This section records a search for the thickness of a film with (111) faces that brings the ionisation energy of Li2Te (antifluorite) to 5.069 eV, with a tolerance of 0.010 eV. All runs use HSE06@PBE in GPAW 26.7.0. The structures used had previously been relaxed with PBEsol. Calculations are available only at the following settings: 3.7, 7.4, 11.2 and 14.9 Å.

Starting at 3.7 Å, the result is 5.184 eV. With the first value too high at an end of the available range, all remaining settings lie on one side of it. Next comes 7.4 Å, at which the result is 5.068 eV. This value is acceptable, being within the tolerance, and the search concludes with two runs in all.